At which biaxial strain in its plane does the mean nearest-neighbour distance of BiSb3Te6 (single layer) come to 3.018 Å, within 0.001 Å? I answered this with PBEsol calculations in VASP 6.6.1. Runs can be done at 0, +0.5, +1 and +1.5 % and at no other setting.

My first run was at 0 %. It gave 3.009 Å.

At this point the result was too low. It is known that stretching a crystal usually moves its atoms apart, and that told me which side to search on. The next setting was +0.5 %, with a result of 3.013 Å.

Following a straight line through the last two runs leads to about +1.12 %. The nearest available setting, +1 %, gave 3.018 Å.

Since this lies within the tolerance, no further runs were needed. The search took three runs in total.